Which of these 8 point defects in crystals that contain copper has a maximum gap near the Fermi level of 0.24 eV, to within 0.02 eV? We work through them one at a time with r2SCAN+SOC in the unnamed plane-wave code.

The following table collects the distance to the site's neighbours of the candidates from earlier calculations.

| candidate | crystal structure | defect | mean distance to neighbours (Å) |
|---|---|---|---|
| CdCu2GeS4 | Pmn2_1 | Ga-doped, cell of 32 atoms | 2.279 |
| GaCuO2 | Pna2_1 | 12.5% Al | 1.773 |
| Cu2ZnSnS4 | I-4 | Se-doped, cell of 40 atoms | 2.486 |
| Cu2ZnSnSe4 | I-42m | Ga-doped, cell of 40 atoms | 2.447 |
| CuInS2 | I-42d | 10% Cd | 2.538 |
| CuAg2PSe4 | I-4 | Ge-doped, cell of 40 atoms | 2.382 |
| GaCuSe2 | I-42d | 25% Cd | 2.640 |
| Cu2HgGeS4 | Pmn2_1 | Ga-doped, cell of 32 atoms | 2.282 |

Earlier results tell us that for point defects in crystals that contain copper, the maximum gap near the Fermi level is mostly smaller when the distance to the site's neighbours is larger. That guides the choice here.

We begin with Ga-doped Cu2HgGeS4 and obtain 0.48 eV.

Too high. The next candidate is CuInS2 with 10% Cd, with a larger distance to the site's neighbours of 2.538 Å, and it gives 0.23 eV.

That meets the target of 0.24 eV within the tolerance, and the search stops here.